**Pressure as a handle on the minimum direct gap of ZrHfO4 (Cmmm)**

The goal is a minimum direct gap of 5.585 eV, within 0.010 eV, for ZrHfO4 (Cmmm). The setting to adjust is the pressure, and each run uses G0W0@LDA in ABINIT. Before these calculations, the structures had been relaxed with another method, PBEsol. Keep in mind that calculations are possible at 0, 4, 8 and 12 GPa only.

We start at 0 GPa and obtain 5.439 eV. Since the starting setting was an extreme one and its result came out too low, the search can only move in one direction. Trying 4 GPa gives 5.516 eV.

From a linear estimate based on the last two runs, the target lies near 7.6 GPa. The closest setting we can use is 8 GPa, giving 5.586 eV. With this, the result is within the tolerance and we stop after three runs.

Below, each run appears in the order it was made.

| pressure (GPa) | minimum direct gap (eV) |
|---|---|
| 0 | 5.439 |
| 4 | 5.516 |
| 8 | 5.586 |